There are 8 crystals that contain bismuth to choose from, and the aim is a band gap of 1.16 eV, within 0.06 eV. Each candidate's band gap is computed separately at the revPBE+D3(BJ) level in CP2K. Before these calculations, the structures were relaxed using PBE. For each candidate, the mean atomic mass is available beforehand, as shown below.

```
candidate    structure  mean atomic mass (u)
NaBiS2            Fdd2                  74.0
LaAl2BiO6          R32                  49.8
Ce2BiO2         I4/mmm                 104.2
Na4Bi3SbSe8       R-3m                  92.0
Ga3InBi4            Cm                 145.0
Na4BiSb3Se8       R-3m                  81.1
NaBiSe2          Fd-3m                  97.5
Na2BiSbSe4        Imma                  86.6
```

The choice is guided by earlier results for crystals that contain bismuth, in which the band gap is mostly smaller where the mean atomic mass is higher. We begin with Ga3InBi4, which gives 0.00 eV. To raise the result, a candidate with a lower mean atomic mass is needed, and Ce2BiO2 (104.2 u) is calculated next, giving 0.00 eV. The value lies below the target, and NaBiS2, whose mean atomic mass of 74.0 u is lower, is tried next. The result is 1.22 eV. The target of 1.16 eV is matched to within the tolerance, and the search among the crystals stops here.